The task is to find, among 11 crystals of four elements, a crystal with a band gap of 2.67 eV to within 0.06 eV. Each candidate is calculated in turn with LDA in CP2K. Before these calculations, the structures had been relaxed with PBEsol.

The candidates and their known mean atomic mass are listed below.

```
candidate   structure  mean atomic mass (u)
La2MnFeO6         R-3                    48
NaAs3H2O9         P-1                    26
Al2Ga3AsP4         Cm                    46
YSc2InN4          R3m                    44
ScGeSbSe4       I-4m2                    79
GaInAsN          P3m1                    68
Zn5TeSeS3        Imm2                    63
CrSbAsO6         P312                    38
AlGaInN3         Imm2                    42
AlGaAg2S4        Ama2                    55
YSc2Al3N6          Cm                    29
```

For crystals of four elements, earlier results indicate that the band gap is mostly smaller where the mean atomic mass is higher, and the search made use of this. The search starts with YSc2Al3N6, for which the band gap is 0.83 eV. The result is below the target, so NaAs3H2O9, with a lower mean atomic mass of 26 u, is calculated next and gives 2.64 eV. After two runs, NaAs3H2O9 gives 2.64 eV, which meets the target of 2.67 eV.